Determination of the biaxial strain in the (001) plane at which GaAs (zinc blende) attains a specified mean nearest-neighbour distance

This entry determines, by calculations with SevenNet-0 in SevenNet 0.13.0, the biaxial strain in the (001) plane that brings the mean nearest-neighbour distance of GaAs (zinc blende) to 2.476 Å within 0.002 Å. The settings open to calculation are restricted to -2, -1, 0, +1 and +2 %.

A first run at 0 % gives 2.490 Å. The search has so far produced a value that is too high. Because stretching a crystal usually moves its atoms apart, it proceeds to -2 %, where the result is 2.475 Å. This falls within the tolerance of the target, so the search ends.